At which biaxial strain in the (001) plane does Ca3PbF8 (Pm-3m) have a density of 4.519 g/cm³? Tolerance 0.007 g/cm³. Runs use r2SCAN in the unnamed plane-wave code. The available settings are -0.8, 0, +0.8 and +1.6 %. Nothing in between can be run.

At +0.8 % the value is 4.561 g/cm³.

Value too high at this point. Stretching a crystal usually lowers its density, so we try +1.6 % next. The run gives 4.514 g/cm³. This meets the target of 4.519 g/cm³. Done after two runs.